# Steering the mean nearest-neighbour distance of ZrSnTe4 (P-3m1) with the biaxial strain in the (0001) plane

At what biaxial strain in the (0001) plane does the mean nearest-neighbour distance of ZrSnTe4 (P-3m1) reach 2.9274 Å, within 0.0006 Å? Calculations with r2SCAN+D3(BJ) in the unnamed code answer the question. Runs were possible at a fixed set of values, namely -0.5, 0, +0.5 and +1 %.

At +1 %, the first calculation yields 2.9316 Å. So far the value is too high. Physics tells us that stretching a crystal usually moves its atoms apart. That points the search toward +0.5 %. The run there gives 2.9274 Å. This meets the target closely enough, and the search ends.